# Finding the share of Al replaced by Ga that gives InAlSb2 (P-4m2) the right density

This search looks for the share of Al replaced by Ga that brings the density of InAlSb2 (P-4m2) to 5.053 g/cm³, to within 0.030 g/cm³, using PET-MAD-S 1.6+D3(BJ) in UPET 0.3.1. Runs are available at 0, 25, 50, 75 and 100 % and at no other settings.

At 25 %, the opening run comes out at 5.211 g/cm³.

That is too high, but a single run does not reveal which way to go, so a second run follows at 50 %. It gives 5.362 g/cm³.

Since the last step led in the wrong direction, the next calculation goes to the opposite side, at 0 %, and yields 5.061 g/cm³.

With that, the target of 5.053 g/cm³ is met within the tolerance, and three runs turned out to be enough.